**Matching the volume per atom of LaAl3Au (I4mm) to a goal through the pressure**

The question here is at which pressure the volume per atom of LaAl3Au (I4mm) reaches 20.0 Å³, within 0.1 Å³. We answer it with LDA calculations in Quantum ESPRESSO. The available settings are limited to 0, 1.5, 3 and 6 GPa.

Our first try is at 3 GPa, which gives 19.4 Å³. Our current value is too low, and pressure lowers the volume per atom. The search therefore moves to 1.5 GPa, which gives 19.6 Å³. From a straight line through the previous two runs, the estimate is about −1.5 GPa. The next run is at 0 GPa, as near to it as we can get, giving 19.9 Å³. The result falls within the tolerance, so the search is finished after three runs.